Calculations with PBE in VASP were used to find the biaxial strain in the (001) plane that brings the mean nearest-neighbour distance of ZrZnTl2S4 (C2/m) to 2.665 Å within 0.001 Å. Within this data set, the setting takes the values 0, +1, +2 and +3 % only.

A first run was made at +1 %. It gives 2.658 Å. Because stretching a crystal usually moves its atoms apart and the present value is too low, setting +3 % was taken next. It gave 2.672 Å.

From a straight line through the previous two runs, the target is expected at about +2.0 %. The next run was therefore made at +2 % and gives 2.665 Å. This value lies within the tolerance of the target, and the search stops here.